For Al4N3F3 (C2), the biaxial strain in the (001) plane is sought at which the band gap comes to 2.80 eV, with a tolerance of 0.01 eV. Each run uses PBE as implemented in SIESTA 5.4.2. The available runs are restricted to the settings -2, -1, 0, +1 and +2 %.

The initial run is made at +1 % and gives 2.73 eV. The result lies below the target. To establish the direction, a second calculation is carried out at −1 %, which yields 2.85 eV.

From the last two runs, a linear estimate puts the target at approximately −0.2 %. The next run is therefore at 0 %, the nearest setting available, and gives 2.79 eV. This meets the target within the tolerance, and the search is concluded.